We want the share of Rb replaced by K at which RbTiPBr2 (P-6m2) has a lattice parameter c of 9.661 Å, to within 0.020 Å. The runs below use SevenNet-l3i5 in SevenNet. Keep in mind that the calculations are available at 0, 33.3, 66.7 and 100 % and at no other settings.

At 100 %, the result is 9.432 Å.

Starting from an extreme setting, the first result was too low. Settings on that side are exhausted by definition, so we move inward to 33.3 %. The result there is 9.663 Å. This falls inside the tolerance, so no further runs are needed. In total the search took two runs.